The target is a band gap of 1.56 eV for GaAlAs2 (I-42d), within 0.03 eV. The setting to vary is thickness of a film with (110) faces. Each run uses HSE06 in the unnamed plane-wave code. The settings at which a calculation may be performed are restricted to 6, 10, 14 and 18 Å.

The first result is 1.40 eV. It comes from the run at 10 Å. The result falls short of the target. A second run is needed to find the direction. At 18 Å the value is 1.55 eV. The target is met within the tolerance. That ends the search after two runs.